**Finding the share of Al replaced by Sc that gives GaAlP2 (P-4m2) the desired lattice parameter c**

The aim here is to find the share of Al replaced by Sc at which the lattice parameter c of GaAlP2 (P-4m2) reaches 10.9653 Å within 0.0300 Å, using PBEsol calculations in SIESTA. Runs are available at 0, 25, 50, 75 and 100 % and at no other settings, which means the setting in question can only be one of these.

The search begins at 100 %, where the result is 11.6576 Å. With the first run placed at an extreme setting and its result too high, the remaining choices all lay on one side of it. The search therefore continued with 75 %, and the result there was 11.4543 Å.

A linear estimate from the last two results places the target near 15 %. The closest setting available is 25 %, where the value is 11.1044 Å. Drawing a straight line through the two most recent points puts the target at roughly 5 %, and the run at 0 %, the nearest available setting, yields 10.9624 Å. Since the value is within the tolerance, the search ends at this run, having used four runs in total.